At which biaxial strain in the (010) plane does BN (Fmm2) have a minimum direct gap of 6.112 eV? A deviation of up to 0.010 eV is accepted. The search uses HSE06@PBE calculations run in GPAW 26.7.0. The crystal structures had been relaxed with rev-vdW-DF2 before these calculations. Runs are possible only at the following settings: -3.6, -2.4, -1.2 and 0 %.

The first setting is −1.2 %. It yields 6.013 eV. This is below the target. A second point is needed to see the trend. It is taken at −2.4 % and gives 6.109 eV. This matches the target of 6.112 eV closely enough. The search ends.